Which of 9 crystals of space group I-4 has a maximum zone-centre phonon frequency without LO shift of 421 cm⁻¹, within 10 cm⁻¹? We answer this one candidate at a time. Each calculation uses PBEsol in the unnamed plane-wave code.

The mean nearest-neighbour distance of every candidate is known from earlier calculations. It is shown below.

\begin{tabular}{lr}
\hline
candidate & mean nearest-neighbour distance (Å) \\
\hline
ScNbS4 & 2.3004 \\
InPS4 & 2.1261 \\
BeAu2SnS4 & 2.2395 \\
ZnCu2GeTe4 & 2.5559 \\
ZnCu2GeSe4 & 2.3864 \\
ZrZnCu2Se4 & 2.4205 \\
Na2CuPS4 & 2.2977 \\
ZnCu2GeS4 & 2.2666 \\
GaCuSiSe4 & 2.3308 \\
\hline
\end{tabular}

We limit the rule to crystals of space group I-4. For these, earlier results show that a larger mean nearest-neighbour distance mostly means a lower maximum zone-centre phonon frequency without LO shift. The next candidate is chosen accordingly.

The first candidate is ZrZnCu2Se4. Its maximum zone-centre phonon frequency without LO shift comes out as 261 cm⁻¹.

The value is too low. We choose BeAu2SnS4, whose mean nearest-neighbour distance is smaller, at 2.2395 Å. It returns 514 cm⁻¹.

A straight line through the last two results puts the target at a mean nearest-neighbour distance of about 2.3060 Å. Among those left, ScNbS4 comes nearest, at 2.3004 Å. It gives 419 cm⁻¹.

This crystal meets the target of 421 cm⁻¹. The search stops here.